Target: a lattice parameter a of 2.962 Å ± 0.002 Å for Ti2MoN3 (Immm). Setting varied: pressure. Method: PET-OMat-S in UPET 0.3.1. Runs are available only at 0, 3, 6 and 12 GPa.

At 12 GPa, the starting point, the result is 2.943 Å.

The current value is too low, and pressure usually shortens the lattice parameters. This points to 6 GPa as the next setting. It gives 2.962 Å.

The value falls inside the tolerance, and the search ends here.